This search looked for an effective hole mass of 1.027 mₑ, within 0.030 mₑ, among 11 crystals that contain zinc. The effective hole mass was computed candidate by candidate with LDA in GPAW 26.7.0.

Each candidate's band gap, as obtained in earlier calculations, is given in the following table.

| candidate | structure | band gap (eV) |
|---|---|---|
| Mg3Zn2Cd3Se8 | Pm | 1.16 |
| Li2ZnSnS4 | I-42m | 1.71 |
| MgZnO2 | R-3m | 2.89 |
| MgZnGe2O6 | R3 | 3.16 |
| Zn6TeSe5 | R3 | 1.18 |
| ZnCd3S4 | P3m1 | 1.11 |
| ZnS | zinc blende | 2.15 |
| Zn5CdTe6 | C222 | 0.42 |
| Zn3Al3As2PS3 | Cm | 1.43 |
| ZnCu2SiS4 | I-42m | 1.32 |
| Ca3ZnO4 | Pm-3m | 1.24 |

Earlier results for crystals that contain zinc showed that those with a larger band gap mostly had a larger effective hole mass. This trend guided the choice of candidates.

The first candidate was ZnCd3S4, with a calculated effective hole mass of 0.334 mₑ. Below target, so the search moved to a larger band gap: Li2ZnSnS4 (1.71 eV) gave 0.533 mₑ. Too low. A larger band gap was sought, and ZnS, at 2.15 eV, gave 0.350 mₑ. ZnS did not follow the rule of thumb: its result moved away from the target. Factors besides the band gap played a part, and further candidates were calculated. Since the value fell short of the target, MgZnGe2O6 was chosen for its larger band gap of 3.16 eV. Its result was 2.067 mₑ. Above target, so the search moved to a smaller band gap: MgZnO2 (2.89 eV) gave 1.056 mₑ. The match was found here, after five runs.